The maximum zone-centre phonon frequency without LO shift of crystals of space group I-4m2 and the search for a target value

Among 8 crystals of space group I-4m2, the aim was to find one with a maximum zone-centre phonon frequency without LO shift of 365 cm⁻¹, within 5 cm⁻¹. Each candidate was calculated separately with PBEsol in VASP. The table below lists the volume per atom of each candidate, taken from earlier calculations.

| candidate | volume per atom (Å³) |
|---|---|
| Ge5C | 18.8 |
| MgCd2Te3 | 34.0 |
| Al2GaAs3 | 22.9 |
| MgHg2Te3 | 34.2 |
| MgZn2Te3 | 29.7 |
| Al2InAs3 | 24.6 |
| Si3GeSn2 | 25.0 |
| GaIn2Sb2P | 29.4 |

Since earlier results for crystals of space group I-4m2 mostly paired a larger volume per atom with a lower maximum zone-centre phonon frequency without LO shift, this was used to decide which candidate to try.

1. First, GaIn2Sb2P was calculated, giving a maximum zone-centre phonon frequency without LO shift of 285 cm⁻¹.
2. This was too low, so a crystal with a smaller volume per atom was chosen next: Al2InAs3, whose volume per atom was 24.6 Å³. It gave 367 cm⁻¹.

The result was within the tolerance, so this crystal was the one looked for.